### Candidates among crystals that contain gadolinium for a wanted elastic constant C11

I looked for an elastic constant C11 of 245.3 GPa, within 6.0 GPa, among 8 crystals that contain gadolinium. Each candidate was calculated in turn, using PBEsol in VASP 6.6.1. These are the formation energies from earlier calculations, one per candidate.

| candidate | structure | formation energy (eV/atom) |
|---|---|---|
| GdAg | CsCl type | −0.30 |
| GdAs | rock salt | −1.56 |
| GdY2N3 | P-3m1 | −1.84 |
| GdZn | CsCl type | −0.35 |
| GdP | rock salt | −1.64 |
| GdNiSb | half-Heusler | −0.93 |
| Gd2O3 | P-4m2 | −3.37 |
| Gd2O3 | P-3m1 | −3.56 |

The choice follows a trend seen for crystals that contain gadolinium: where the formation energy is higher, the elastic constant C11 is mostly lower.

GdZn came first, with a result of 81.7 GPa. The result was below the target. So I went to a lower formation energy and chose Gd2O3 (P-4m2) (−3.37 eV/atom). That gave 189.1 GPa. That is too low, so I picked a crystal with a lower formation energy: Gd2O3 (P-3m1), at −3.56 eV/atom. It gave 245.8 GPa. This one fits, so I stopped here.